Here the search is over 10 films with (010) faces for a net spin moment per atom of 1.976 μB, allowing 0.080 μB. The calculations are done one at a time with PBE in VASP 6.6.1. Here is the density of states near the Fermi level for each candidate, taken from earlier calculations:

| candidate | crystal structure | film | DOS within 0.2 eV of the Fermi level (states/eV per atom) |
|---|---|---|---|
| Co4Pd(010) | Immm | 7.1 Å | 1.24 |
| MnFe2Co(010) | Imm2 | 6.0 Å | 1.28 |
| ZrHfTi2Si4(010) | – | 10 Å, Zr at the surface | 0.64 |
| CoNi3Pd2(010) | Amm2 | 7.5 Å | 1.50 |
| ScMnAu4(010) | C2/m | 5.4 Å | 0.65 |
| CoAuSe4(010) | P2_1/c | 12.0 Å | 0.57 |
| Al6CoIr5(010) | Cmmm | 12.7 Å | 0.33 |
| Fe2CoPt(010) | Immm | 6.4 Å | 1.06 |
| MnNiP(010) | Pnma | 5.2 Å | 0.69 |
| CrNiTe2(010) | Imm2 | 17.1 Å | 0.70 |

In films with (010) faces, the density of states near the Fermi level and net spin moment per atom have tended to move together in earlier results: a higher density of states near the Fermi level mostly means a larger net spin moment per atom. That guides the search.

Starting with MnNiP(010), the calculated net spin moment per atom is 1.105 μB. Since the result is too low, I moved to a crystal with a higher density of states near the Fermi level, namely Fe2CoPt(010) (1.06 states/eV per atom), which gives 1.998 μB. With this result the crystal counts as a match for 1.976 μB, and no further candidates need to be checked.